# The Fermi velocity of crystals of two elements: locating a match

We look for a crystal with a Fermi velocity of 8.1 ×10⁵ m/s within 0.1 ×10⁵ m/s among 8 crystals of two elements. Each candidate gets its own BLYP calculation in Quantum ESPRESSO. The structures come from a prior relaxation with PBEsol. We start from the known mean atomic mass of all candidates:

| candidate | structure | mean atomic mass (u) |
|---|---|---|
| CuSe | P4_2/mmc | 71 |
| NbW3 | P4/mmm | 161 |
| NiRu | P4/mmm | 80 |
| FePt | P4/mmm | 125 |
| Fe2Ni | I4/mmm | 57 |
| FePd | P4/mmm | 81 |
| FeNi | P4/mmm | 57 |
| CuO | P4_2/mmc | 40 |

Among crystals of two elements, a higher mean atomic mass mostly goes with a higher Fermi velocity, according to earlier results. This guides our choice of candidates. The first candidate is CuSe, and its Fermi velocity comes out as 7.5 ×10⁵ m/s. We need a higher mean atomic mass and take FePd, with 81 u. It returns 4.8 ×10⁵ m/s. With FePd, the value moves the wrong way, which shows that the mean atomic mass is not the only factor. We keep searching. We need a higher mean atomic mass and take NbW3, with 161 u. It returns 8.1 ×10⁵ m/s. That matches the target 8.1 ×10⁵ m/s within the tolerance, and the search stops at this crystal after three runs.